Target: a density of 5.01 g/cm³ for LiZnAs (half-Heusler), give or take 0.02 g/cm³. The setting to find is the pressure. Calculations are done with PBEsol+D3(BJ) in SIESTA. The available settings are 0, 1.5, 3, 4.5 and 6 GPa. There are no runs at any other setting.

The first run is at 3 GPa and gives 5.20 g/cm³. Current value: too high. The physics says that pressure raises the density, so the next setting is 0 GPa, and it yields 5.00 g/cm³. That is within the tolerance, so the search stops here. For exactly 5.01 g/cm³, interpolation between runs gives about 0.15 GPa.